### The maximum zone-centre phonon frequency without LO shift across crystals that contain palladium and the crystal closest to a target

Out of 12 crystals that contain palladium, we want the one with a maximum zone-centre phonon frequency without LO shift of 156.2 cm⁻¹, within 9.0 cm⁻¹. Candidates are calculated in turn with SevenNet-l3i5, using SevenNet 0.13.0. Earlier calculations give the mean nearest-neighbour distance of each candidate. The table below lists them.

| candidate | structure | mean nearest-neighbour distance (Å) |
|---|---|---|
| Pd4Si3Ge | Pm | 2.480 |
| LiGa2Pd | Heusler | 2.683 |
| Ti3CoPd2Ge3 | Amm2 | 2.486 |
| Fe3Ni7PdPt | Pmmm | 2.491 |
| PdPtIr2Si4 | Pm | 2.419 |
| Ni3Pd2 | C2/m | 2.518 |
| In2AgAu6Pd | P3m1 | 2.755 |
| Cu3Pd3Si2 | Pmmm | 2.590 |
| TiFeNi3Pd3 | P-4m2 | 2.603 |
| CaZrPd2Sn2 | R3m | 2.733 |
| Ni3PdPt2Si6 | P4mm | 2.378 |
| Cu2PdSn | Heusler | 2.697 |

Among crystals that contain palladium, a larger mean nearest-neighbour distance has mostly gone with a lower maximum zone-centre phonon frequency without LO shift in earlier results. That guides which candidate we try.

1. We start with Ti3CoPd2Ge3: 268.0 cm⁻¹.
2. Since that is too high, we choose LiGa2Pd, with a larger mean nearest-neighbour distance of 2.683 Å, and obtain 330.1 cm⁻¹.
3. LiGa2Pd went the wrong way despite its mean nearest-neighbour distance. So mean nearest-neighbour distance alone does not decide it, and the search goes on. Since that is too high, we choose In2AgAu6Pd, with a larger mean nearest-neighbour distance of 2.755 Å, and obtain 154.9 cm⁻¹.

This is the crystal we were after, found after three runs.